### Finding a crystal with a chosen Debye temperature among crystals of space group Pm

Among 10 crystals of space group Pm, we want the one that reaches a Debye temperature of 477 K, within 7 K. We compute the Debye temperature with PET-OMat-S in UPET 0.3.1, one crystal after another. Here is the mean nearest-neighbour distance for each candidate, taken from earlier calculations.

| candidate | mean nearest-neighbour distance (Å) |
|---|---|
| Pd2PtRuSi4 | 2.4353 |
| Fe3Ni5PdPt3 | 2.5342 |
| CoNi2PtB4 | 1.9765 |
| Co2Ni8PdPt | 2.4535 |
| Ir4Si3Ge | 2.4358 |
| Al6Sb5P | 2.5903 |
| Nb2CoCu | 2.6188 |
| ScAlIn2N4 | 2.0194 |
| Al2Ga2Sb2AsP | 2.4958 |
| Al4Ga2Sb3As3 | 2.5528 |

For crystals of space group Pm, earlier results tell us something useful: when the mean nearest-neighbour distance is larger, the Debye temperature is mostly lower. So we let the mean nearest-neighbour distance steer the search. We begin with Nb2CoCu and get 367 K. Since we're below the target, we try Pd2PtRuSi4, with its smaller mean nearest-neighbour distance of 2.4353 Å. It gives 355 K. With Pd2PtRuSi4, we move further from the target instead of closer. So mean nearest-neighbour distance doesn't decide everything, and we go on. Since we're below the target, we try ScAlIn2N4, with its smaller mean nearest-neighbour distance of 2.0194 Å. It gives 473 K. This crystal meets 477 K, and we need to look no further.